To find the strain along [100] under uniaxial stress at which Nb2Se3 (P2_1/m) has a transverse strain of 0.3 % (within 0.1 %), I did a series of PBE runs with the unnamed plane-wave code. The set-up only allows runs at -2.4, -1.2, +1.2 and +2.4 %, so I can't check any intermediate values.

Starting at +1.2 %, I obtained -0.3 %.
Because a crystal that is stretched in one direction usually shrinks across it, a value that is too low tells you which side of the range to search. I therefore went to -2.4 % and got 0.6 %.
Going by a straight line through the two most recent runs, the target should lie near -1.2 %. I used the nearest available setting, -1.2 %, which gave 0.3 %.
That falls within the tolerance, so no further runs were needed.